Our question is which of 10 point defects in crystals that contain silicon has a defect formation energy of 1.385 eV, allowing a tolerance of 0.080 eV. We calculate the defect formation energy with PET-OMat-S in UPET, one candidate after another.

For each candidate we also know the maximum shift of a host atom from previous calculations. These values are collected in the following table.

```
candidate  crystal structure                                                      defect  max. shift of a host atom (Å)
Si3Ge7                   R3m                  Ge vacancy (site 1 of 7), cell of 39 atoms                          2.077
CoNiSi4                 R-3m           Co-on-Si antisite (4-fold site), cell of 24 atoms                          0.068
Si3Ge4Sn               P-43m                                Sn vacancy, cell of 31 atoms                          0.413
ZrSi                    Cmcm                           Zr interstitial, cell of 25 atoms                          2.058
SiO2                  P6_322                   O vacancy (site 2 of 2), cell of 35 atoms                          0.354
Si                   diamond                            H interstitial, cell of 33 atoms                          0.434
W3MoSi8                 P2/m                  Si vacancy (site 1 of 4), cell of 23 atoms                          0.113
La3AgSiS7               P6_3                           Ar interstitial, cell of 25 atoms                          0.976
SiGe6                   C2/m                  Ge vacancy (site 5 of 6), cell of 41 atoms                          0.431
Si3Ge3C2                P3m1  Si-on-C antisite (next to 3 Ge and 1 Si), cell of 32 atoms                          0.225
```

To choose among the candidates, we rely on earlier results for point defects in crystals that contain silicon. In those, a larger maximum shift of a host atom has mostly been accompanied by a higher defect formation energy.

A first calculation for the Ge vacancy in Si3Ge7 gives 2.614 eV. To bring the value down toward the target, we pick a crystal with a smaller maximum shift of a host atom, namely the Zr interstitial in ZrSi with 2.058 Å. It yields 8.491 eV. The result for the Zr interstitial in ZrSi has moved away from the target, against our rule of thumb, which shows that the maximum shift of a host atom is not all that matters. We continue the search from here. To bring the value down toward the target, we pick a crystal with a smaller maximum shift of a host atom, namely the Co-on-Si antisite in CoNiSi4 with 0.068 Å. It yields 0.915 eV. From a linear estimate based on the last two results, the target lies at a maximum shift of a host atom of about 0.191 Å. Among those left, the Si-on-C antisite in Si3Ge3C2 is nearest (0.225 Å) and gives 0.066 eV. Contrary to the rule, the Si-on-C antisite in Si3Ge3C2 takes us further from the target. Clearly the maximum shift of a host atom alone does not decide the outcome, so we carry on. Since the result is too low, the next candidate should have a larger maximum shift of a host atom. The H interstitial in Si, at 0.434 Å, gives 1.362 eV. That is close enough to 1.385 eV, which makes this crystal the one we wanted. We needed five runs to find it.